Among 12 point defects in crystals that contain aluminium, the search is for a crystal with a substitution energy of 3.37 eV, allowing 0.20 eV. Each candidate's substitution energy is computed in turn with PBEsol in VASP.

Earlier calculations provide the distance to the site's neighbours of each candidate, as listed below.

\begin{tabular}{lrrr}
\hline
candidate & crystal structure & defect & mean distance to neighbours (Å) \\
\hline
Al2InAs3 & C222 & P-doped, cell of 24 atoms & 2.441 \\
Al2GaN3 & Cmc2\_1 & S-doped, cell of 36 atoms & 2.265 \\
KNa3Al2In2 & P-4m2 & Sn-doped, cell of 32 atoms & 3.232 \\
Al3Sb2As & P3m1 & Sn-doped, cell of 36 atoms & 2.622 \\
Ti3AlC & Pm-3m & La-doped, cell of 40 atoms & 2.331 \\
Cr2AlC & P6\_3/mmc & Si-doped, cell of 32 atoms & 2.691 \\
Al2CoPt & P4/mmm & Mn-doped, cell of 32 atoms & 2.479 \\
Li9Al4 & C2/m & Ga-doped, cell of 26 atoms & 2.904 \\
Al4SbAs3 & Pmm2 & Bi-doped, cell of 32 atoms & 2.676 \\
TaAlOs2 & Heusler & Zn-doped, cell of 32 atoms & 2.693 \\
Al7Sb3As2P2 & R3m & Se-doped, cell of 42 atoms & 2.580 \\
AlCuSi2O6 & C2/c & Ge-doped, cell of 40 atoms & 1.910 \\
\hline
\end{tabular}

Among point defects in crystals that contain aluminium, previous calculations indicate that a larger distance to the site's neighbours usually goes with a lower substitution energy. This trend informs which candidate to examine next. The first calculation, for Ga-doped Li9Al4, yields -0.45 eV. Too low, then. Moving to a smaller distance to the site's neighbours leads to S-doped Al2GaN3 (2.265 Å), for which the calculation returns 3.64 eV. A linear estimate from the last two results gives a distance to the site's neighbours of about 2.307 Å. La-doped Ti3AlC is nearest among those left. Its distance to the site's neighbours is 2.331 Å, and it gives 3.44 eV. This crystal fulfils the requirement, and no further candidates need to be examined.